## On the choice of share of Fe replaced by Mn that gives Fe4Ni7Pt5 (Cmm2) a desired volume per atom

We ask what share of Fe replaced by Mn brings the volume per atom of Fe4Ni7Pt5 (Cmm2) to 12.81 Å³, allowing a deviation of 0.01 Å³. The answer is sought through calculations with PET-OMat-S in UPET 0.3.1. It should be kept in mind that the available settings are restricted to 0, 25, 50, 75 and 100 %, and no calculation can be performed between or beyond them.

The search opens with a run at 0 %, which gives 12.73 Å³. Since the first run used a boundary setting and fell short of the target, there was no choice about the direction in which to proceed. The following run, with 25 %, gave 12.81 Å³. This meets the target 12.81 Å³ within the tolerance, which concludes the search after two runs.